Using r2SCAN in VASP, the maximum gap near the Fermi level is calculated for one candidate after another, in order to find which of 12 point defects in crystals that contain zinc reaches 0.99 eV within 0.05 eV. The distance to the site's neighbours of each candidate is known from earlier calculations and is listed below.

| candidate | crystal structure | defect | mean distance to neighbours (Å) |
|---|---|---|---|
| TiZnO3 | R-3 | Hg-doped, cell of 40 atoms | 2.328 |
| Zn4Si3GeN8 | P1 | C-doped, cell of 32 atoms | 1.827 |
| ZnS | wurtzite | 25% P | 2.372 |
| Zn3CdTe2Se2 | Pm | Cl-doped, cell of 32 atoms | 2.754 |
| Zn6TeSe3S2 | Pm | Cl-doped, cell of 24 atoms | 2.596 |
| ZnO | wurtzite | Zr-doped, cell of 36 atoms | 1.991 |
| SrZn2P2 | P-3m1 | Cu-doped, cell of 30 atoms | 2.431 |
| Zn2CdS3 | P3m1 | Al-doped, cell of 24 atoms | 2.276 |
| ZnSiAs2 | I-42d | Ge-doped, cell of 32 atoms | 2.432 |
| ZnCdTe2 | P3m1 | Ga-doped, cell of 36 atoms | 2.819 |
| MgZn2O3 | R3 | 8.33% Cl | 2.482 |
| ZnIn4CdO8 | F-43m | Ga-doped, cell of 28 atoms | 2.041 |

The choice is guided by earlier results for point defects in crystals that contain zinc: where the distance to the site's neighbours is larger, the maximum gap near the Fermi level mostly takes a smaller value. For Cl-doped Zn6TeSe3S2, the first candidate, the calculation gives 1.09 eV. Since the value is too high, a candidate with a larger distance to the site's neighbours is chosen, namely Cl-doped Zn3CdTe2Se2 (2.754 Å). The calculation gives 1.03 eV. As this agrees with the target value of 0.99 eV within the tolerance, this crystal is the one sought.